In this section I try to find which of 8 crystals of space group Cm has a band gap of 1.019 eV to within 0.050 eV, calculating the band gap of one candidate after another with PBEsol in VASP 6.6.1.

The following table summarises the formation energy of each candidate as known from earlier calculations.

| candidate | formation energy (eV/atom) |
|---|---|
| Mg3Zn6Cd3Se8S4 | -0.80 |
| MgZnGeO4 | -1.86 |
| Cd6SeS5 | -0.61 |
| Al2GaInSbAsP2 | -0.25 |
| Si3Sn4Pb | 0.20 |
| In5Ag4Au2Sn | -0.04 |
| ZrHfW2N4O4 | -1.78 |
| Cs4P3Cl3 | -1.08 |

For crystals of space group Cm, earlier results indicate that a higher formation energy usually goes together with a smaller band gap. This helped in deciding which candidate to try. The first calculation was done for Al2GaInSbAsP2, and the result is 0.000 eV. As this is too low, a crystal with a lower formation energy was needed, so ZrHfW2N4O4 (formation energy of -1.78 eV/atom) came next and gave 1.108 eV. Because the last result is too high, Cs4P3Cl3 was taken next, as its formation energy of -1.08 eV/atom is higher, and the calculation gives 0.581 eV. This brings the search to an end without a result. The computed values and the rule behind the search point to a formation energy from -1.78 eV/atom to -1.08 eV/atom for the crystal we want, and the list of untried candidates contains nothing in that window. The closest we came was ZrHfW2N4O4, at 1.108 eV.